## Screening sheets that contain indium for a wanted interlayer binding energy

We are looking among 9 sheets that contain indium for one with an interlayer binding energy of 0.290 J/m², to within 0.005 J/m². Each candidate is calculated separately with PET-OMat-S+D3(BJ) in UPET.

The following table collects the layer spacing of the candidates from earlier calculations.

```
candidate                            form  layer spacing (Å)
InS                 turned 180°, S over S             8.7795
GaInSeS              parallel, Se over In             8.0256
InSbTeSe2         turned 180°, Te over Se            10.3620
AlInO3     turned 180°, O over a deeper O             7.3823
GaInS2             turned 180°, S over In             7.9175
GaInTeS      turned 180°, S over a hollow             8.0817
In2SeS             turned 180°, Se over S             8.9149
InTe                 parallel, Te over In             8.6830
InSe              turned 180°, Se over Se             9.0663
```

For sheets that contain indium, earlier results show an interlayer binding energy that is mostly lower where the layer spacing is larger. We let this guide which candidate to try.

1. For InSe, the first candidate, the interlayer binding energy is 0.190 J/m².
2. Since we fell short, we look for a smaller layer spacing. GaInS2, at 7.9175 Å, gives 0.292 J/m².

That is within the tolerance, so this is the crystal we were looking for.